### Finding a crystal with a set shear modulus among crystals that contain phosphorus

The question was which of 9 crystals that contain phosphorus has a shear modulus of 17 GPa, within 2 GPa. We calculated the shear modulus for one candidate at a time with PET-OMat-S in UPET.

Values of formation energy for all candidates were available from earlier calculations:

| candidate | structure | formation energy (eV/atom) |
|---|---|---|
| In3Sb2P | P3m1 | -0.105 |
| Ga2InAsP2 | I-4m2 | -0.313 |
| Na6BiP | P-3m1 | -0.336 |
| In4As3P | P3m1 | -0.225 |
| Al4Cu2AsPSe4 | C222 | -0.593 |
| Al3PN2 | I-4m2 | -0.941 |
| CuPbP2 | I-42d | 0.139 |
| AlGa3Sb3P | R3m | -0.180 |
| Nb2AsP | Cm | -0.827 |

The choice followed earlier results for crystals that contain phosphorus, in which a higher formation energy was mostly accompanied by a lower shear modulus.

1. For Ga2InAsP2, the first candidate, the result was 37 GPa.
2. Too high. The next candidate, In3Sb2P, had a higher formation energy of -0.105 eV/atom and came out at 20 GPa.
3. The value was above the target. We moved to a higher formation energy and took CuPbP2 (0.139 eV/atom), which gave 18 GPa.

It was within the tolerance, so this crystal was the one sought and the search stopped.